At which biaxial strain in the (0001) plane does the mean nearest-neighbour distance of WTeSe (P6_3mc) come to 2.607 Å, within 0.001 Å? We determine this with PBE+D3(BJ) in the unnamed code. Calculations are possible at -1.5, -0.75, 0, +0.75 and +1.5 % and at no intermediate or further settings.

Our first run uses 0 % and returns 2.603 Å. The current result is too low. It is known that stretching a crystal usually moves its atoms apart. The search accordingly steps to +0.75 %, where the value becomes 2.607 Å. This value, 2.607 Å at +0.75 %, falls within the tolerance, so two runs suffice to reach 2.607 Å.